Among 10 crystals of space group P3m1, one with a longitudinal speed of sound of 3.447 km/s, within 0.060 km/s, is sought. Calculations use PET-OMAD-S in UPET, one candidate per run.

For each candidate, volume per atom is already available from earlier calculations:

| candidate | volume per atom (Å³) |
|---|---|
| MgHgTe2 | 34.0 |
| ZnBe2Cd3Se5S | 22.7 |
| Cd2HgTe2Se | 32.3 |
| AlIn4BAs6 | 24.9 |
| Zn3CdSe2S2 | 22.1 |
| Si5C | 16.5 |
| Ga2InAs2P | 23.6 |
| Cu2TeS | 20.2 |
| Al2InBiAs2 | 27.0 |
| Al2BSb3 | 25.2 |

Earlier results for crystals of space group P3m1 show that a larger volume per atom mostly goes with a lower longitudinal speed of sound. This guides the choice among crystals of space group P3m1. The first candidate is AlIn4BAs6, with a longitudinal speed of sound of 4.200 km/s. To bring the value down, a crystal with a larger volume per atom is taken: Al2InBiAs2, at 27.0 Å³. Its result is 3.799 km/s. Since the value exceeds the target, Cd2HgTe2Se is chosen next for its larger volume per atom of 32.3 Å³. Result: 3.082 km/s. After three runs, the search ends with no crystal found. On the evidence and the guiding rule, the required volume per atom lies between 27.0 Å³ and 32.3 Å³, and no remaining candidate has a volume per atom in that range. The nearest value obtained was that of Al2InBiAs2, 3.799 km/s.